The task: find the share of Co replaced by Mn that gives ZnCo3F8 (P2/m) a lattice parameter a of 4.7687 Å, within 0.0080 Å. We calculate with SevenNet-0 in SevenNet 0.13.0. The runs exist for 0, 33.3, 66.7 and 100 %, and for no other settings.

The first run, at 66.7 %, gives 4.8739 Å.
This is above the target. We do not yet know the direction, so a second run at 100 % follows. It yields 4.9276 Å.
The last two runs give a linear estimate of about 1 %. We choose 0 %, the closest setting, and find 4.7642 Å.
This lies within the tolerance of the target, so the search ends.